Among 12 crystals that contain niobium, one with a shear modulus of 35.45 GPa (tolerance 4.00 GPa) is wanted. Candidates are calculated singly with SevenNet-0 in SevenNet.

The table lists the volume per atom of each candidate, taken from earlier calculations.

```
candidate     structure  volume per atom (Å³)
Nb3Ni             Pm-3n                 16.64
Nb2Cu3Ag           P3m1                 15.49
Hf2Ti2NbC2N3       Imm2                 11.04
Hf3Nb3CrN7           Cm                 11.16
TaNbB2O8          I-4m2                  9.15
ScNbInC          P6_3mc                 17.01
BaCaScNbO6           R3                 13.78
Nb3CoPd2Ge3        Amm2                 15.65
NbCrS2O10            P4                 12.01
Nb2S5            I4/mmm                 34.49
HfTaNb2O8          Pmmm                 12.38
KNaTaNbO6          Pmmm                 12.99
```

Earlier results for crystals that contain niobium show that those with a larger volume per atom mostly have a lower shear modulus. This guides the choice of the next candidate.

1. Starting with Hf2Ti2NbC2N3, we obtain a shear modulus of 130.23 GPa.
2. Too high. The next candidate, Nb2S5, has a larger volume per atom of 34.49 Å³ and gives 20.24 GPa.
3. Since the value is too low, we choose ScNbInC, whose volume per atom is smaller at 17.01 Å³. The result is 39.37 GPa.

This crystal matches the target of 35.45 GPa, and the search ends after three runs.